Goal: the thickness of a film with (11-20) faces where GaBN2 (P3m1)'s band gap comes to 2.094 eV, within 0.040 eV. Calculations are done with vdW-DF-cx in SIESTA. The crystal structures were relaxed beforehand with a different method, r2SCAN. The available settings are 4.3, 5.7, 7.2 and 8.6 Å, and no others.

At 4.3 Å, the first run gives 1.463 eV.
The first run sat at an end of the range. Its value was too low. So only the settings on one side are left. We try 5.7 Å next and get 1.976 eV.
The last step went the right way, but not far enough. The next run is at 7.2 Å, further on. It gives 2.069 eV.
The value lies within the tolerance, so we stop.